# A wanted bulk modulus sought among crystals of four elements

Among 15 crystals of four elements, one with a bulk modulus of 57.5 GPa, within 6.0 GPa, is sought. The bulk modulus is calculated for one candidate after another with PET-OMat-S+D3(BJ) in UPET.

Values of the mean nearest-neighbour distance, obtained in earlier calculations, are given for each candidate in the following table.

<table>
<tr><th>candidate</th><th>structure</th><th>mean nearest-neighbour distance (Å)</th></tr>
<tr><td>Y2ScGaN4</td><td>R3m</td><td>2.29</td></tr>
<tr><td>Y2VAlO7</td><td>Cm</td><td>1.84</td></tr>
<tr><td>YScInN3</td><td>Cmcm</td><td>2.28</td></tr>
<tr><td>Al2Ga2InP5</td><td>R3m</td><td>2.37</td></tr>
<tr><td>Bi4TeSe2S3</td><td>Cm</td><td>2.85</td></tr>
<tr><td>W2MoTe3Se3</td><td>Cm</td><td>2.60</td></tr>
<tr><td>ScAlInN3</td><td>Cm</td><td>1.99</td></tr>
<tr><td>Mg2Cd2HgTe5</td><td>C2</td><td>2.79</td></tr>
<tr><td>Cd4HgTeSe4</td><td>Cm</td><td>2.67</td></tr>
<tr><td>Ca6SbAsN2</td><td>Fm-3m</td><td>2.58</td></tr>
<tr><td>Zn2BeHgTe4</td><td>I-42m</td><td>2.60</td></tr>
<tr><td>AlIn4Sb3As2</td><td>R3m</td><td>2.68</td></tr>
<tr><td>Al3GaIn2P6</td><td>Cm</td><td>2.38</td></tr>
<tr><td>Al2InSbAs2</td><td>Imm2</td><td>2.52</td></tr>
<tr><td>YAlInN3</td><td>C2/m</td><td>2.20</td></tr>
</table>

Earlier results for crystals of four elements indicate that a larger mean nearest-neighbour distance mostly comes with a lower bulk modulus, and the candidates are chosen with this in mind.

Ca6SbAsN2 is calculated first and yields 63.8 GPa. Too high a value is obtained, so the search moves to a larger mean nearest-neighbour distance. For W2MoTe3Se3, with 2.60 Å, the result is 56.1 GPa. The crystal sought is thus found after two runs.